### A crystal with a chosen ionisation energy among films with (11-20) faces

You wanted to know which of the 14 films with (11-20) faces has an ionisation energy of 4.81 eV, within 0.06 eV. Since the ionisation energy has to be calculated for one candidate at a time, I ran them one after another with r2SCAN+D4 in VASP 6.6.1. The crystal structures themselves had been relaxed beforehand with PBEsol. For each candidate, the band gap is known from earlier calculations. Here they are:

| candidate | crystal structure | film | band gap (eV) |
|---|---|---|---|
| B10As2P3N5(11-20) | – | 7 Å, As at the surface | 0.574 |
| CdTe(11-20) | wurtzite | 9.2 Å | 2.168 |
| CaLi4MgSi2(11-20) | R3m | 9.0 Å | 0.369 |
| AlGa4Sb5(11-20) | R3m | 8.7 Å | 0.790 |
| CdO(11-20) | wurtzite | 7.3 Å | 1.017 |
| LiGaO2(11-20) | R-3m | 8.7 Å | 3.173 |
| B10Sb2P3N5(11-20) | – | 7 Å, Sb at the surface | 0.702 |
| NaBiSeS(11-20) | R3m | 8.2 Å | 1.954 |
| Al2AsP(11-20) | R3m | 3.9 Å | 2.406 |
| MgHg2SeS2(11-20) | P3m1 | 8.4 Å | 1.579 |
| GaInN2(11-20) | P3m1 | 5.0 Å | 0.920 |
| Al4C3(11-20) | R-3m | 8.3 Å | 1.219 |
| BeO(11-20) | wurtzite | 10.8 Å | 6.851 |
| LiAlO2(11-20) | R-3m | 5.6 Å | 4.133 |

Among films with (11-20) faces, a larger band gap has mostly gone with a higher ionisation energy in earlier results, which helped decide which candidate to try.

The search began with CdTe(11-20), at 5.65 eV. That is too high, so next I took a crystal with a smaller band gap: AlGa4Sb5(11-20), whose band gap is 0.790 eV. It gave 4.77 eV. That makes this crystal the one being looked for, and the search stops here.